Goal for BN (wurtzite): find the biaxial strain in the (10-10) plane at which its band gap reaches 4.87 eV, within 0.01 eV. We calculate this with AM05 in Elk 10.4.9. All geometries had been relaxed with PBEsol before this step. The available settings are limited to -3, -2, -1 and 0 %, and the answer must be sought among these.

Run 1 at -1 % gives 4.92 eV. Too high so far. To see which direction helps, a second run at -3 %: 4.80 eV.

From a straight line through the two latest results, the target should be near -1.8 %. At -2 %, the closest option, the result is 4.86 eV. This falls within the tolerance of the target, and the search ends after three runs.